For Cd4SiS6 (Cc), the shear strain between [010] and [100] is sought at which the effective hole mass comes to 1.03 mₑ, with a tolerance of 0.02 mₑ. Each run is a PBEsol calculation in GPAW 26.7.0. Calculations are available only at 0, +1.8, +3.6 and +5.4 %.

Beginning at 0 %, the calculation returns 1.13 mₑ. A value that is too high at the extreme setting of the range leaves only one direction open. The search continued with +3.6 % and obtained 0.87 mₑ. From a linear estimate through the last two points, the target lies at about +1.4 %. The next run therefore uses +1.8 % and gives 1.02 mₑ. The result is close enough to 1.03 mₑ to lie within the tolerance, so the search stops here.